Goal: find which of 9 films with (311) faces has an electron affinity of 3.7 eV, within 0.1 eV. The electron affinity is calculated for one candidate at a time with PBEsol in Quantum ESPRESSO. Each candidate and its band gap, computed earlier:

| candidate | crystal structure | film | band gap (eV) |
|---|---|---|---|
| Li9AgO5(311) | – | 14 Å, Ag at the surface | 1.093 |
| SrF2(311) | fluorite | 10.4 Å | 5.465 |
| NaLi9O5(311) | – | 14 Å, Na at the surface | 1.554 |
| Sn(311) | diamond | 11.8 Å, H-capped | 0.516 |
| Li9CuO5(311) | – | 14 Å, Cu at the surface | 1.928 |
| Si(311) | diamond | 9.8 Å, H-capped | 1.185 |
| CaCl2(311) | fluorite | 10.0 Å | 5.135 |
| Li2O(311) | antifluorite | 9.7 Å | 2.669 |
| Na2Te(311) | antifluorite | 8.7 Å | 1.356 |

For films with (311) faces, earlier calculations found a smaller electron affinity mostly where the band gap is larger. The next candidate is picked on that basis.

The search begins with Sn(311), whose electron affinity is 4.2 eV. That is too high, so the next candidate should have a larger band gap: Na2Te(311), with 1.356 eV, which gives 2.5 eV. Following a straight line through the last two results, a band gap of about 0.763 eV should fit. Li9AgO5(311), with 1.093 eV, is the nearest remaining and gives 3.7 eV. The search ends here, with this crystal as the answer.